# A crystal with a set density, sought among crystals that contain manganese

Which of 12 crystals that contain manganese has a density of 7.00 g/cm³, to within 0.30 g/cm³? To answer this, the density is calculated for one candidate at a time, with PBE in Quantum ESPRESSO 7.5.

The candidates, with their known mean atomic mass, are listed in the following table.

```
candidate   structure  mean atomic mass (u)
MnTe        rock salt                    91
MnFePd5Pt        Pmmm                   105
MnCoAs2        Pmn2_1                    66
Mn3CrO6            R3                    31
MnHg        CsCl type                   128
Mn3ZnN          Pm-3m                    49
Mg4MnS5          P3m1                    31
MnCoNi2         F-43m                    58
MnFePt2         I-4m2                   125
Mn3Ni      Cu3Au type                    56
Mn3CoB2          Fmm2                    41
Mn2AlP2          Cmmm                    40
```

Since earlier results for crystals that contain manganese show the density mostly to be higher when the mean atomic mass is higher, the candidates are chosen with this in mind.

The search begins with MnTe, for which the calculation gives 6.33 g/cm³.

The result is below the target. We therefore move to a higher mean atomic mass and take MnFePt2 (125 u), which gives 14.46 g/cm³.

The last two results, taken on a straight line, point to a mean atomic mass of about 94 u. We therefore take MnFePd5Pt, whose mean atomic mass of 105 u is nearest, and obtain 11.69 g/cm³.

This brings the search to a close after three runs. The target was 7.00 g/cm³, and the results indicate that the wanted crystal should have a mean atomic mass between 91 u and 105 u. Since no untried candidate lies between these values, nothing further is computed. The best approach came from MnTe, at 6.33 g/cm³.